## Mean nearest-neighbour distance of V3B2 (P4/mbm) as a function of biaxial strain in the (001) plane

Question: at which biaxial strain in the (001) plane does the mean nearest-neighbour distance of V3B2 (P4/mbm) reach 2.05 Å, within 0.01 Å? Calculations with PBEsol in VASP answer it. The calculations can be done at -1.6, -0.8, 0, +0.8 and +1.6 % and at no other setting.

At 0 %, the first run gives 2.08 Å.

Because stretching a crystal usually moves its atoms apart and the current value is too high, the next setting to try is -1.6 %. This yields 2.05 Å.

The target was 2.05 Å. This result is within the tolerance, so the search ends.